The ionisation energy of AlN (rock salt) depends on the thickness of a film with (001) faces. Target: 5.02 eV, tolerance 0.01 eV. Each run is a PBEsol calculation in the unnamed plane-wave code. We can run at 4, 10.1, 16.2 and 22.2 Å and at no other setting.

The first run is at 16.2 Å. It gives 4.79 eV. Too low. The direction is not yet known. A probe at 10.1 Å gives 4.85 eV. The change helped but fell short. A run further out, at 4 Å, gives 5.02 eV. The result is close enough to 5.02 eV. The search ends here, after three runs.